Finding a target density of states near the Fermi level in films with (100) faces

This search covers 10 films with (100) faces. The target is a density of states near the Fermi level of 0.33 states/eV per atom, within 0.03 states/eV per atom, and each candidate gets its own r2SCAN run in the unnamed code. Earlier calculations give the mean nearest-neighbour distance of each candidate. They are listed below.

```
candidate        crystal structure                    film  mean nearest-neighbour distance (Å)
Hf2TiN3(100)                P2_1/m                   5.4 Å                               2.0095
LaYMg4Zn4(100)                   –   9 Å, Y at the surface                               2.7163
Ta6Nb(100)                    C2/m                  15.4 Å                               2.7897
Nb8Sn(100)                  I4/mmm                   9.8 Å                               2.7345
ThPt2B2C(100)               I4/mmm                   3.8 Å                               1.8756
ThAu2Si2(100)               I4/mmm                   8.6 Å                               2.6093
Ca2CuCl2O2(100)             I4/mmm                   5.7 Å                               2.3008
Al4CoNiRu2(100)             I4/mmm                   6.2 Å                               2.4801
YPd2Ge2(100)                I4/mmm                   8.4 Å                               2.5747
LaMg2Zn2(100)                    –  9 Å, La at the surface                               2.7325
```

Earlier results show a trend for films with (100) faces. A larger mean nearest-neighbour distance usually comes with a higher density of states near the Fermi level. We choose candidates with this in mind.

For YPd2Ge2(100), the first candidate, the density of states near the Fermi level is 0.55 states/eV per atom. This is too high, so we pick a crystal with a smaller mean nearest-neighbour distance: Ca2CuCl2O2(100), at 2.3008 Å. It gives 0.32 states/eV per atom. This is the crystal we wanted. We stop here.